The question is which of 9 crystals of space group P-43m reaches an estimated Vickers hardness of 9.5 GPa, within 0.2 GPa. Each candidate is calculated in turn, with r2SCAN+rVV10 in VASP 6.6.1.

For each candidate, earlier calculations provide the mean nearest-neighbour distance. These values are listed below.

| candidate | mean nearest-neighbour distance (Å) |
|---|---|
| GaIn3Sb4 | 2.732 |
| GaIn3P4 | 2.444 |
| In4AsN3 | 2.252 |
| In4AsP3 | 2.563 |
| GaIn3N4 | 2.042 |
| Si5Ge3 | 2.375 |
| GaIn3As4 | 2.534 |
| SiGe7 | 2.426 |
| Si5C3 | 1.987 |

The choice uses a trend seen before in crystals of space group P-43m. Crystals of this kind with a larger mean nearest-neighbour distance mostly have a lower estimated Vickers hardness.

Run 1 is for GaIn3Sb4. It gives 3.6 GPa.

The last result is too low, so the search moves to a smaller mean nearest-neighbour distance. GaIn3P4 (2.444 Å) gives 5.9 GPa.

A straight line through the last two results puts the target at a mean nearest-neighbour distance of about 1.993 Å. Closest among those left is Si5C3 (1.987 Å), which gives 20.1 GPa.

A straight line through the last two results puts the target at a mean nearest-neighbour distance of about 2.328 Å. Of the candidates left, Si5Ge3 comes nearest with 2.375 Å, and it gives 9.6 GPa.

This crystal is the one sought. The search ends.